This section finds the pressure that gives ScAuCl4 (C2/m) a lattice parameter c of 6.6111 Å, within 0.0300 Å. All runs used PET-MAD-S 1.6+D3(BJ) as implemented in UPET 0.3.1. Only 0, 1.5, 3 and 6 GPa are available as settings for the runs.

We started at 0 GPa. This gives 6.8611 Å. It is known that pressure usually shortens the lattice parameters. The result so far was too high, so the next setting was 3 GPa. This gave 6.4889 Å.

From a straight line through the last two results, the target lies at about 2.0 GPa. At 1.5 GPa, the closest setting, the value is 6.6246 Å. The search ends at 1.5 GPa, which gives 6.6246 Å. This took three runs.